## Searching crystals of space group R32 for a target formation energy

The aim is to find, among 13 crystals of space group R32, a crystal whose formation energy is -2.8605 eV/atom within 0.1000 eV/atom. We use SevenNet-l3i5 in SevenNet and calculate one candidate at a time.

The known mean atomic mass of each candidate is given in the following table.

| candidate | mean atomic mass (u) |
|---|---|
| HgSiO3 | 55.3 |
| CdSiO3 | 37.7 |
| CdPbO3 | 73.5 |
| Cr6As5P | 59.8 |
| CsBe2BO3F2 | 27.5 |
| LaTi2BiO6 | 54.0 |
| SrTiAl2O6 | 28.5 |
| LaYAl2Se6 | 75.6 |
| ScInO3 | 41.6 |
| Nb3V3As2 | 72.7 |
| BaLaSn2O6 | 61.0 |
| PtRu5 | 116.7 |
| Al2PbB2O7 | 32.9 |

Among crystals of space group R32, a higher mean atomic mass has in earlier results mostly gone with a higher formation energy, and we use this to pick the next candidate.

Our first choice is Al2PbB2O7, with a result of -2.4968 eV/atom. Too high, so we pick a lower mean atomic mass. For CsBe2BO3F2, with 27.5 u, we get -2.8668 eV/atom. This crystal meets the target of -2.8605 eV/atom, so the search stops after two runs.